We searched for the strain along [1-100] under uniaxial stress that brought the minimum direct gap of W2Se3S (P3m1) to 1.477 eV, within 0.004 eV, using r2SCAN calculations in GPAW 26.7.0. The crystal structures had been relaxed beforehand with PBE+D3(BJ). Only the settings -1.5, -1, -0.5 and 0 % were accessible to the calculations.

At 0 %, the first calculation gave 1.419 eV. The opening run sat at one end of the range of settings, and its result was too low. That left settings on one side only, and the run at -1 % that followed gave 1.477 eV. This met the requirement, and no further runs were made.